Of 10 films that contain sulfur, we looked for one with an electron affinity of 4.135 eV to within 0.050 eV, calculating the electron affinity with rev-vdW-DF2 in CP2K for one candidate at a time. The mean nearest-neighbour distance of each candidate was known from earlier calculations:

| candidate | crystal structure | film | mean nearest-neighbour distance (Å) |
|---|---|---|---|
| PbSnS2(001) | – | 12 Å, Sn at the surface | 2.7099 |
| CdPbS2(001) | – | 12 Å, Cd at the surface | 2.7099 |
| CdZnS2(11-20) | P3m1 | 5.9 Å | 2.3614 |
| SrAlGaS4(100) | P4/nbm | 11.0 Å | 2.3929 |
| Al2CS(11-20) | R-3m | 6.4 Å | 2.0832 |
| CdHgS2(11-20) | P3m1 | 6.2 Å | 2.5189 |
| Ru2Te3S(010) | – | 13 Å, S at the surface | 2.5549 |
| Sn2SeS(001) | – | 12 Å, S at the surface | 2.6987 |
| PbS(001) | – | 12 Å, Pb at the surface | 2.8041 |
| Pb2SeS(11-20) | R-3m | 8.6 Å | 2.8127 |

For films that contain sulfur, a larger mean nearest-neighbour distance had mostly come with a smaller electron affinity in earlier results, so the search followed that trend. The electron affinity of PbS(001), the first candidate, was 3.058 eV. To bring the value up, we picked SrAlGaS4(100), with a smaller mean nearest-neighbour distance of 2.3929 Å, and obtained 3.944 eV. Following a straight line through the last two points to a mean nearest-neighbour distance of about 2.3043 Å, we chose CdZnS2(11-20) (2.3614 Å). The result was 4.149 eV. This was the crystal being looked for, and the search ended there.